The aim of this part is to find the biaxial strain in the (0001) plane at which the in-plane stress of Cd5SeS4 (R3m) reaches 0.90 GPa, to within 0.09 GPa, using PET-OMAD-S calculations in UPET 0.3.1. Only the settings -1, -0.5, +0.5 and +1 % were available for the runs.

A first run was made at −0.5 % and gave −0.49 GPa. It is known that more stretching needs more tensile stress. As the current value was too low, this pointed towards +1 %, and that run returned 0.92 GPa. This meets the target of 0.90 GPa within the tolerance, which brought the search to an end.